Among 9 crystals of space group C2/m, we look for a density of states at the Fermi level of 0.087 states/eV per atom within 0.020 states/eV per atom. Candidates are run one after another with PBEsol in VASP.

The table below lists the volume per atom for each candidate, as known from earlier calculations.

```
candidate   volume per atom (Å³)
Ti2FeSe2S2                  15.6
YbEuMg4Bi4                  29.4
Zn5Ni4Pt                    12.1
FeCo2Ni3                    10.5
SnPb3                       29.2
Ga3In5                      22.9
Co3Se4                      15.3
GeSn                        22.5
CdAuP3                      19.8
```

Guiding the search is a trend seen earlier in crystals of space group C2/m, whose members with a larger volume per atom mostly show a lower density of states at the Fermi level. We start with Zn5Ni4Pt, which gives 0.261 states/eV per atom. Above target, so we choose a larger volume per atom. Ti2FeSe2S2 (15.6 Å³) gives 0.516 states/eV per atom. With Ti2FeSe2S2, the value moved away from the target despite the rule of thumb. Since volume per atom does not settle it alone, the search continues. With the result too high, we turn to Ga3In5, which has a larger volume per atom (22.9 Å³). Result: 0.417 states/eV per atom. Too high. Moving to a larger volume per atom, we try YbEuMg4Bi4 (29.4 Å³) and get 0.075 states/eV per atom. This crystal is the one sought, so the search ends after four runs.